Searching crystals of space group R-3 for a chosen density

We look for a crystal among 13 crystals of space group R-3 whose density is 5.944 g/cm³, within 0.200 g/cm³. The density is calculated with PBEsol, using VASP, for one candidate after the other. The table below lists the mean atomic mass of each candidate, which is already known.

| candidate | mean atomic mass (u) |
|---|---|
| Sc2SnPbO6 | 51.2 |
| Ir3WO8 | 74.0 |
| CaPdF6 | 32.6 |
| La3Pd2 | 125.9 |
| Y2AlNiO6 | 35.9 |
| InCu6AuS4 | 68.4 |
| La3Ni2 | 106.8 |
| Al10CoMo | 35.4 |
| La2YAlO6 | 49.0 |
| ScGaBi2O6 | 62.9 |
| ScAlGa2O6 | 30.7 |
| Li2NbOsO6 | 39.3 |
| La3Pt2 | 161.4 |

We can narrow the search with a trend seen in earlier results for crystals of space group R-3: those with a higher mean atomic mass mostly also have a higher density. A first calculation for La3Pt2 gives 10.042 g/cm³. The value lies above the target. We therefore choose a crystal with a lower mean atomic mass, namely La3Ni2 (106.8 u), which gives 7.377 g/cm³. From a linear estimate, a mean atomic mass of about 77.4 u should hit the target. Of the remaining crystals, Ir3WO8 is closest at 74.0 u, and its result is 12.524 g/cm³. For Ir3WO8, the value moved away from the target, contrary to the rule of thumb. This shows that the mean atomic mass does not decide everything, and we continue. Since the result is above the target, we look for a lower mean atomic mass. ScAlGa2O6, at 30.7 u, gives 4.971 g/cm³. The linear estimate from the last two results is a mean atomic mass of about 36.3 u. The closest remaining candidate is Y2AlNiO6, with 35.9 u, and it yields 5.857 g/cm³. Since this is close enough to 5.944 g/cm³, we have found the crystal and stop here after five runs.